Which of 9 crystals that contain tin has a volume per atom of 21.43 Å³, within 0.40 Å³? We calculated the volume per atom with PBE in VASP 6.6.1, one candidate at a time.

The known values of the mean atomic mass for the candidates are given in the following table.

\begin{tabular}{lrr}
\hline
candidate & structure & mean atomic mass (u) \\
\hline
SrSn2PbO6 & I-42m & 63 \\
InCu6Sn & P4/mmm & 77 \\
Mn2CoCuGeSn & P-6m2 & 71 \\
In2CuAg3Sn2 & Pm & 107 \\
ScVSn2O6 & P4/mmm & 43 \\
Hf2SiSnO8 & Immm & 53 \\
HfSi2SnO8 & Cmm2 & 40 \\
YMn6Ge5Sn & P-6m2 & 69 \\
TaSnS8 & P422 & 56 \\
\hline
\end{tabular}

The choice of candidates was guided by earlier results for crystals that contain tin, in which a higher mean atomic mass mostly goes with a larger volume per atom. The search started with Hf2SiSnO8, whose volume per atom comes out as 11.47 Å³. The value lies below the target. The next candidate, InCu6Sn, has a higher mean atomic mass of 77 u and gives 14.53 Å³. As the result falls short of the target, we turned to a crystal with a higher mean atomic mass, namely In2CuAg3Sn2 (107 u), which yields 21.53 Å³. This crystal thus satisfies the target of 21.43 Å³ within the tolerance and is the one sought.